Using WC in Quantum ESPRESSO, I compute the band gap of one candidate after another among 8 crystals with the spinel structure until one is at 1.0 eV to within 0.1 eV. Here is the mean nearest-neighbour distance of each candidate, as known from earlier work:

| candidate | mean nearest-neighbour distance (Å) |
|---|---|
| Na2MoO4 | 1.96 |
| Mg2GeO4 | 1.87 |
| ZnIn2O4 | 2.07 |
| Na2WO4 | 1.97 |
| Mg2SnO4 | 2.01 |
| In2CdO4 | 2.19 |
| CdAl2O4 | 1.97 |
| ZnAl2O4 | 1.92 |

For crystals with the spinel structure, earlier results suggest that when the mean nearest-neighbour distance is larger, the band gap is mostly smaller. That guides my next pick.

Candidate 1 is ZnAl2O4. Result: 3.9 eV. To bring the value down I chose ZnIn2O4, whose mean nearest-neighbour distance of 2.07 Å is larger. Its result is 1.2 eV. Too high. I moved to In2CdO4, whose mean nearest-neighbour distance is larger (2.19 Å), and got 0.9 eV. That matches 1.0 eV within tolerance, so I have my crystal.